Here the search runs over crystals, not settings: 12 crystals of three elements, each calculated in turn with r2SCAN in the unnamed plane-wave code, until one has a mean nearest-neighbour distance of 2.0996 Å within 0.0300 Å.

This table lists the known mean atomic mass of each candidate.

| candidate | structure | mean atomic mass (u) |
|---|---|---|
| YTaO4 | P-4m2 | 56 |
| LiInSn | half-Heusler | 80 |
| Zr5C2N3 | P-6m2 | 52 |
| TiGeO3 | cubic perovskite | 34 |
| AlAsN2 | P3m1 | 32 |
| Ti2AlC | R3m | 34 |
| LiZnPt2 | P4/mmm | 116 |
| ZrNi2Si2 | I4/mmm | 53 |
| AgAuTe4 | P2/c | 136 |
| YNiSb | half-Heusler | 90 |
| InFeO3 | R32 | 44 |
| CaLiSn | P-6m2 | 55 |

Earlier results for crystals of three elements show that those with a higher mean atomic mass mostly have a larger mean nearest-neighbour distance. We use this to guide the choice.

We start with LiInSn. Its mean nearest-neighbour distance comes out as 2.8110 Å.

This lies above the target. A crystal with a lower mean atomic mass comes next, namely TiGeO3 (34 u), and the result is 2.0864 Å.

That is close enough to the target of 2.0996 Å, so this crystal is the answer.